The following question is considered: at which pressure is a lattice parameter b of 5.154 Å obtained for AlAgSeO (Pmm2), within 0.006 Å? It is answered by calculations with PBE+D3(BJ) in VASP. The settings open to calculation are restricted to 0, 0.5, 1, 1.5 and 2 GPa.

The search is begun at 0 GPa, where 5.196 Å is obtained.
The value obtained so far is too high. Since pressure usually shortens the lattice parameters, the next run is made at 1 GPa, which gives 5.135 Å.
A straight line drawn through the last two points meets the target at about 0.69 GPa. The next run is carried out at the nearest available setting, 0.5 GPa, with the result 5.164 Å.
No setting meets the tolerance. The settings 0.5 GPa and 1 GPa are neighbours, and their results enclose the target of 5.154 Å without either coming close enough. Of the two, 0.5 GPa comes closest, giving 5.164 Å. Interpolating linearly between them, the target would be reached at about 0.67 GPa.